For TiO2 (Pnma), we look for the thickness of a film with (001) faces that brings the mean nearest-neighbour distance to 1.8413 Å, allowing a deviation of 0.0009 Å, and we do so by running PBEsol calculations in GPAW. In answering this, we are restricted to the settings at which a run can be made, namely 4.5, 9, 13.5 and 18 Å.

Our first run is made at 18 Å and returns 1.8334 Å. The first run was made at one end of the range of settings, and its value came out too low. Only settings on one side of it are left to try, so we turn next to 13.5 Å, which gives 1.8356 Å. The last step went in the right direction but not far enough, so we move further on, to 9 Å. It gives 1.8413 Å. Since this is within the tolerance of the target, the search ends at this point.